Adjustment of strain along [0001] under uniaxial stress to obtain a prescribed band gap for Mo2TeSe3 (P3m1)

This section describes a search for the strain along [0001] under uniaxial stress that brings the band gap of Mo2TeSe3 (P3m1) to 0.96 eV, with a tolerance of 0.01 eV. All runs use HSE06@PBE in GPAW. The crystal structures used here had been relaxed beforehand with PBE+D3(BJ). Only the settings -1.5, -0.75, 0, +0.75 and +1.5 % are available for runs.

The initial setting is +1.5 %, for which the calculation gives 1.09 eV. The first run was made at the extreme setting of the range, and the value obtained there was too high. Only settings on one side remain, so 0 % is run next. It gives 1.00 eV. A straight line through the last two runs reaches the target at about -0.67 %. The nearest available setting, -0.75 %, is used next and gives 0.96 eV. This is within the tolerance around the target of 0.96 eV, and the search is ended after three runs.